Crystals of space group C2/m: a search by band gap

Which of these 10 crystals of space group C2/m has a band gap of 0.984 eV, within 0.100 eV? We calculate the band gap for one candidate at a time, using PW91 in GPAW. Keep in mind that the structures were first relaxed with PBEsol, and only then were the values calculated with another method. Here is the mean atomic mass of each candidate, which is already known:

| candidate | mean atomic mass (u) |
|---|---|
| CaZrCo4Si4 | 47.9 |
| Ag2CO3 | 46.0 |
| Fe3Ni2 | 57.0 |
| CoGe | 65.8 |
| TiTaSi4 | 56.9 |
| Sr3PbF8 | 51.8 |
| In2Si2O7 | 36.2 |
| TaNbAl6 | 54.5 |
| MgZnCdO3 | 41.7 |
| Li2TaNbO6 | 38.4 |

To choose well, we use what earlier results show for crystals of space group C2/m, namely that a higher mean atomic mass mostly comes with a smaller band gap.

We begin with TaNbAl6, and the result is 0.000 eV. Too low. So we look for a lower mean atomic mass and choose CaZrCo4Si4, at 47.9 u. Its result is 0.000 eV. To bring the value up, we go to a crystal with a lower mean atomic mass: MgZnCdO3, at 41.7 u. This gives 0.985 eV. So this is the crystal we were looking for, and the search stops here after three runs.